### Screening films that contain niobium for a target density of states near the Fermi level

The search looked for a density of states near the Fermi level of 1.2 states/eV per atom, within 0.1 states/eV per atom, among 13 films that contain niobium. Each candidate was calculated in turn in GPAW at the PBEsol level.

Below, each candidate is listed with its mean nearest-neighbour distance, taken from earlier calculations.

| candidate | crystal structure | film | mean nearest-neighbour distance (Å) |
|---|---|---|---|
| TaNbC(11-20) | P3m1 | 6.2 Å | 2.103 |
| Ti2NbN3(001) | I4/mmm | 19.2 Å | 2.088 |
| HfNbC2(10-10) | R-3m | 3.7 Å | 2.114 |
| NbMo5(010) | Cmmm | 4.5 Å | 2.539 |
| NbRuO4(100) | Cmmm | 9.7 Å | 1.936 |
| TiNbGe2(100) | Cmmm | 3.6 Å | 2.586 |
| NbInSi2(11-20) | R3m | 6.9 Å | 2.548 |
| ZrTaNbP3(10-10) | – | 10 Å, Zr at the surface | 2.527 |
| NbMoB4(11-20) | P6/mmm | 4.6 Å | 1.952 |
| NbSi2(0001) | P6_222 | 13.1 Å | 2.567 |
| NbAl12(001) | Im-3 | 3.8 Å | 2.697 |
| NbC(10-10) | NiAs type | 5.4 Å | 2.134 |
| NbW(100) | Cmmm | 11.2 Å | 2.698 |

The choice of candidates followed earlier results for films that contain niobium, in which a larger mean nearest-neighbour distance mostly came with a higher density of states near the Fermi level. First, NbC(10-10) was taken, giving a density of states near the Fermi level of 0.4 states/eV per atom. To raise the value, NbW(100) was calculated next, its mean nearest-neighbour distance being 2.698 Å and thus larger. The result was 1.2 states/eV per atom. The search ended here, since this was the crystal that had been sought.